Using SevenNet-0 in SevenNet, we searched among 14 films that contain cadmium for one whose surface energy is 0.33 J/m², allowing a deviation of 0.03 J/m², and calculated the candidates one by one.

As a starting point, the mean nearest-neighbour distance of each candidate, obtained in earlier calculations, is given in the table below.

```
candidate	crystal structure	film	mean nearest-neighbour distance (Å)
Cd5TeSe2S2(100)	I-4m2	8.6 Å	2.588
NaLaCd4P4(100)	P2/m	21.0 Å	2.677
Zn2CdO3(010)	Imm2	20.4 Å	2.014
CdO(001)	rock salt	7.2 Å	2.384
MgCdSeS(11-20)	P3m1	8.4 Å	2.494
In4CdSb4S(11-20)	R3m	9.1 Å	2.739
ZnCd4Te4Se(11-20)	R3m	4.5 Å	2.678
Cd2TeSe(11-20)	P3m1	6.8 Å	2.677
CdTe(10-10)	wurtzite	12.1 Å	2.815
ZnCdSe2(010)	Cm	8.3 Å	2.498
ZnCd2HgO4(11-20)	P3m1	8.7 Å	2.080
ScAlCdAg(110)	F-43m	4.7 Å	2.869
Mg3Zn2CdO6(10-10)	P31m	5.0 Å	1.938
CdHgS2(11-20)	P3m1	6.3 Å	2.501
```

Earlier results for films that contain cadmium show that those with a larger mean nearest-neighbour distance mostly have a lower surface energy, and this was used to guide the choice of candidates.

Our starting point was CdO(001), for which the calculation gave 0.53 J/m². That was higher than wanted, so the search continued with Cd5TeSe2S2(100), which has a larger mean nearest-neighbour distance at 2.588 Å. Its result was 0.25 J/m². Drawing a straight line through the two most recent results points to a mean nearest-neighbour distance of roughly 2.530 Å. Among the candidates left, CdHgS2(11-20) lies closest, at 2.501 Å, and its calculation returned 0.23 J/m². Contrary to the trend we had relied on, CdHgS2(11-20) moved the result away from the target, which tells us that more than the mean nearest-neighbour distance is at work. We went on with the search. Since the value lay below the target, the next candidate was MgCdSeS(11-20), which has a smaller mean nearest-neighbour distance of 2.494 Å, and its calculation returned 0.35 J/m². With this result the sought crystal had been found, and no further candidates were examined.